## Setting the volume per atom of Si6PbC7 (R3m) through the biaxial strain in the (0001) plane

The task is to find the biaxial strain in the (0001) plane at which Si6PbC7 (R3m) has a volume per atom of 11.276 Å³, within 0.020 Å³. I use PBEsol calculations in VASP for it. The available runs cover -1.5, -1, -0.5 and 0 %, with nothing in between.

The first result, at 0 %, is 11.316 Å³.

At this point the result is too high, and stretching a crystal usually gives it more volume. That points to -0.5 %, and the run there gives 11.218 Å³.

Although 11.276 Å³ falls between the results for the neighbouring settings -0.5 % and 0 %, neither of them comes within the tolerance, so the search ends without a match. Of the two, 0 % comes closest with 11.316 Å³, and interpolating linearly between them puts the target near -0.20 %.